Searching crystals of space group P-6m2 for a target Fermi velocity

Among 11 crystals of space group P-6m2, we want one whose Fermi velocity is 7.846 ×10⁵ m/s, within 0.200 ×10⁵ m/s. The Fermi velocity is calculated for each candidate in turn, with vdW-DF-cx in VASP. We already have the volume per atom of every candidate from earlier calculations. The table sums it up.

```
candidate  volume per atom (Å³)
TiTaN2                   10.200
Ag2AuSn                  18.918
Cu2AgSn                  17.526
Pd2SnBi                  21.002
ZnSiN2                   11.535
AgPd2Sn                  19.140
TaMoN2                   10.380
Pd2BiAs                  19.832
ZnSnN2                   14.739
AgAu2Sn                  21.301
Pd2BiSb                  21.312
```

Among crystals of space group P-6m2, those with a larger volume per atom mostly have a higher Fermi velocity as well, judging by earlier results. That shapes which candidate we try.

Starting with Pd2BiSb, we get a Fermi velocity of 8.444 ×10⁵ m/s. Above target, so on to Pd2SnBi, where the volume per atom is smaller (21.002 Å³). It gives 7.745 ×10⁵ m/s. This crystal fits the requirement, which wraps up the search after two runs.